Selection of a crystal from crystals of space group I4/m by its refractive index

The search is for a crystal among 12 crystals of space group I4/m whose refractive index is 2.206 within 0.010. Calculations with PBEsol in VASP are done for one candidate at a time. Earlier calculations provide band gap for all candidates, as summarised below.

```
candidate  band gap (eV)
Sr2TiSnO6           3.05
Sr2MgMoO6           2.24
Ca2TiSnO6           3.15
Sr2ZnMoO6           2.19
Ba2ZrHfO6           3.28
La2ScAlO6           3.45
Sr2ZrSnO6           4.09
MgMoPb2O6           1.41
Sr2TaInO6           4.17
Ca2ZnMoO6           2.15
Sr2HfTiO6           2.72
Sr2HfSnO6           4.14
```

Since earlier results for crystals of space group I4/m show that a lower refractive index is mostly found together with a larger band gap, the candidates were chosen accordingly.

1. Sr2ZrSnO6 was calculated first and gives 2.089.
2. The value is too low. A candidate with a smaller band gap, Ba2ZrHfO6 at 3.28 eV, was calculated next and yields 2.199.

The result lies within tolerance, so this is the crystal being searched for.